I searched 11 crystals that contain niobium for one with a mean nearest-neighbour distance of 2.20 Å, allowing 0.02 Å either way. The mean nearest-neighbour distance of each candidate came from a separate r2SCAN calculation in the unnamed plane-wave code. Before starting, we already had the mean atomic mass for all candidates, given in the following table.

| candidate | mean atomic mass (u) |
|---|---|
| Hf2TaNbSi4 (Pmmm) | 92.90 |
| TaNbSe8 (P422) | 90.56 |
| ErNbInC (P6_3mc) | 96.75 |
| Ta2NbMo3 (P4/mmm) | 123.78 |
| NbPt2 (I4/mmm) | 161.02 |
| Nb4VC2N3 (P-6m2) | 48.86 |
| NbAlO4 (Cmc2_1) | 30.65 |
| Nb2Se5 (Pbam) | 82.95 |
| BaSrTiNbO6 (P4/nmm) | 46.17 |
| NbSi2 (P6_222) | 49.69 |
| TaNbCN (I-4m2) | 74.97 |

Among crystals that contain niobium, a higher mean atomic mass has mostly gone with a larger mean nearest-neighbour distance in earlier results. I used that to guide the choice.

Starting with ErNbInC, the calculated mean nearest-neighbour distance is 2.47 Å.

Too high, so the next choice is a crystal whose mean atomic mass is lower. That is NbSi2, at 49.69 u, and it comes out at 2.58 Å.

Against expectation, the result for NbSi2 is further from the target. The mean atomic mass is evidently not the whole story, so the search continues. Since the value lies above the target, NbAlO4 is chosen for its lower mean atomic mass of 30.65 u. It yields 1.83 Å.

The last two results, joined by a straight line, reach the target at a mean atomic mass near 40.04 u. BaSrTiNbO6 is the nearest remaining candidate, at 46.17 u, and comes out at 2.16 Å.

From a linear estimate based on the last two results, a mean atomic mass of about 48.05 u is needed. Among the remaining crystals Nb4VC2N3, at 48.86 u, is nearest to that. It gives 2.19 Å.

This crystal is the answer, since its result is within the tolerance of the target.